Finding a crystal of the desired defect formation energy among indium vacancies

In this section, 8 indium vacancies were searched for one with a defect formation energy of 5.658 eV to within 0.200 eV. The runs were made one after another with PBEsol in VASP. Earlier calculations had already given the outward shift of the neighbours for every candidate. These values are collected below.

```
candidate  crystal structure                                                      defect  mean outward shift of neighbours (Å)
AlGaIn2O6                 R3                  In vacancy (site 2 of 2), cell of 39 atoms                                   0.2
AlInO3                    Cm                  In vacancy (4-fold site), cell of 29 atoms                                   0.1
ZnAlInO4                Imma                                In vacancy, cell of 27 atoms                                   0.1
ZrTiInC                P-6m2        In vacancy (next to 6 In and 6 Zr), cell of 31 atoms                                   0.0
GaIn5As6                Amm2  In vacancy (next to 6 As, 1 Ga and 1 In), cell of 23 atoms                                  -0.2
In6Sb5As                P3m1                  In vacancy (site 1 of 6), cell of 35 atoms                                  -0.5
GaIn5P6                 P3m1                  In vacancy (site 3 of 5), cell of 35 atoms                                  -0.3
AlGaIn2N4                I-4                  In vacancy (site 1 of 2), cell of 31 atoms                                   0.3
```

The selection was guided by earlier results for indium vacancies, in which the defect formation energy was mostly higher where the outward shift of the neighbours was larger.

1. The first crystal calculated was the In vacancy in ZrTiInC. Its defect formation energy came out at 2.605 eV.
2. This was too low, so a crystal with a larger outward shift of the neighbours was taken next: the In vacancy in AlGaIn2N4, whose outward shift of the neighbours was 0.3 Å. It gave 5.610 eV.

It was thus the crystal that had been looked for, with a result matching the target of 5.658 eV.